Among 9 crystals of space group P-4m2, the task is to find one with a Fermi velocity of 6.0 ×10⁵ m/s, within 0.1 ×10⁵ m/s. The Fermi velocity is calculated with PBE in Quantum ESPRESSO, one candidate at a time. All calculations used structures that had been relaxed beforehand with PBEsol. The following table gives the mean atomic mass of every candidate. These values are known beforehand.

\begin{tabular}{lr}
\hline
candidate & mean atomic mass (u) \\
\hline
MoSiC2 & 37.0 \\
GaSbAs2 & 85.3 \\
Ni2NF & 37.6 \\
CdCoO2 & 50.8 \\
InNiSb2 & 104.3 \\
HfTaC2 & 95.9 \\
Mn2NCl & 39.8 \\
TiVC2 & 30.7 \\
WSiC2 & 59.0 \\
\hline
\end{tabular}

For crystals of space group P-4m2, earlier results indicate that the Fermi velocity is mostly higher where the mean atomic mass is higher. The choice of candidates follows this trend.

1. Starting with GaSbAs2, the calculated Fermi velocity is 5.4 ×10⁵ m/s.
2. Since the value is too low, the next choice is HfTaC2, with a higher mean atomic mass of 95.9 u. The result is 6.0 ×10⁵ m/s.

With this result, the search for a crystal near 6.0 ×10⁵ m/s is complete.